### Reaching a target formation energy in ScRuP (P-62m) by varying the share of Sc replaced by Zr

Which share of Sc replaced by Zr gives ScRuP (P-62m) a formation energy of -1.1473 eV/atom, within 0.0030 eV/atom? We find out by calculation with PBE in Quantum ESPRESSO. Only the settings 0, 33.3, 66.7 and 100 % are open to us.

The first run, at 33.3 %, gives -1.1714 eV/atom. This value is too low. One run does not show which way to go. So a second run is made at 100 %, and it gives -1.1317 eV/atom. Fitting a straight line to the last two runs gives about 74 %. So the next run is at 66.7 %. It gives -1.1476 eV/atom. The result is close enough to -1.1473 eV/atom. The search is complete after three runs.